The question is which of 12 crystals that contain palladium has a density of 7.55 g/cm³, within 0.20 g/cm³. I calculated candidates one at a time using PBE in VASP.

Known mean atomic mass of the candidates:

| candidate | structure | mean atomic mass (u) |
|---|---|---|
| Zr2VPd3Si3 | Amm2 | 70.8 |
| PdPtF8 | C2 | 45.3 |
| Y4AlPd4Bi | P4/m | 101.7 |
| Pd3Mo | I4/mmm | 103.8 |
| Pd2Pt3 | R-3m | 159.6 |
| FePd3 | Cu3Au type | 93.8 |
| MnZnPd2 | Pmmm | 83.3 |
| FePd9 | P-6m2 | 101.4 |
| Mn2Co4NiPdO8 | C2/m | 39.9 |
| Na2PdH4 | I4/mmm | 22.3 |
| CoPdSi2 | Pmc2_1 | 55.4 |
| CoPd2Si6 | Immm | 48.9 |

Among crystals that contain palladium, a higher mean atomic mass has mostly gone with a higher density in earlier results, so I let that guide which candidate to try.

The search starts at PdPtF8, whose density is 5.52 g/cm³. Below the target, so I went to a higher mean atomic mass. Zr2VPd3Si3 (70.8 u) gives 7.42 g/cm³. That is close enough to 7.55 g/cm³, so the search ends with this crystal.